Selection of crystals that contain oxygen by elastic constant C44

The aim is to identify, among 13 crystals that contain oxygen, a crystal whose elastic constant C44 is 62.6 GPa within 2.0 GPa. Calculations with MACE-MPA-0 in MACE are performed on one candidate at a time. The formation energies of the candidates are known from previous calculations and are given below.

```
candidate  structure  formation energy (eV/atom)
Ba2NbAsO6     P4/mmm                     -2.5137
Ba2TaNbO6     P4/mmm                     -2.9626
MgZnCd4O6       P3m1                     -1.4457
LaAl2GaO6         R3                     -2.8711
LiLaTi2O6     P4/mmm                     -3.1588
Sr3Al2O6      I4/mmm                     -3.0385
PaBa2NdO6      Fm-3m                     -3.4008
Au2PtSnO4      P-3m1                     -0.6222
RbHf2GaO6     P4/mmm                     -2.8082
HfTiGe2O6     P4/mmm                     -2.1869
Sc2CuO4       I4/mmm                     -2.6644
LiSn2SbO6         R3                     -1.6853
MgHfIn2O6      P-3m1                     -2.3524
```

The choice of candidates rests on earlier findings for crystals that contain oxygen, according to which their formation energies and elastic constants C44 mostly vary in opposite directions.

Starting with Sr3Al2O6, the calculated elastic constant C44 amounts to 69.6 GPa.

The value lies above the target. The next candidate is therefore RbHf2GaO6, with a higher formation energy of -2.8082 eV/atom, and its calculation yields 51.9 GPa.

A linear estimate based on the last two calculations gives a formation energy of approximately -2.9474 eV/atom. The search continues with Ba2TaNbO6, whose formation energy of -2.9626 eV/atom is the nearest available, and obtains 61.3 GPa.

This crystal is therefore the one sought, and the search concludes.